Here the task is to find, among 9 crystals that contain gallium, a crystal with an elastic constant C11 of 231 GPa, within 10 GPa. The elastic constant C11 is calculated in UPET 0.3.1 with PET-MAD-S 1.6, candidate by candidate. Previous calculations provide the volume per atom for all candidates.

```
candidate     structure  volume per atom (Å³)
GaSb        zinc blende                  28.9
AlGa2As2P          P3m1                  22.0
GaIn3Sb4          P-43m                  33.4
AlGaSbP            P3m1                  24.8
ScAl2GaN4          P4mm                   9.4
YGaN2              R-3m                  11.9
GaSe          rock salt                  20.4
ScAlGa2S6            R3                  18.7
AlGa3In4N8          P-4                  13.2
```

The choice of candidates rests on earlier results for crystals that contain gallium: in these, a larger volume per atom usually comes with a lower elastic constant C11.

The calculation for the first candidate, AlGaSbP, yields 102 GPa.

Too low a result calls for a smaller volume per atom. The choice falls on GaSe, whose volume per atom is 20.4 Å³, and it gives 99 GPa.

With GaSe, the value moved away from the target instead of toward it. Evidently the volume per atom is not the only factor, and the search goes on. Since the value is too low, AlGa3In4N8 is chosen next for its smaller volume per atom of 13.2 Å³. It yields 227 GPa.

The value matches 231 GPa within the tolerance, so this is the crystal sought.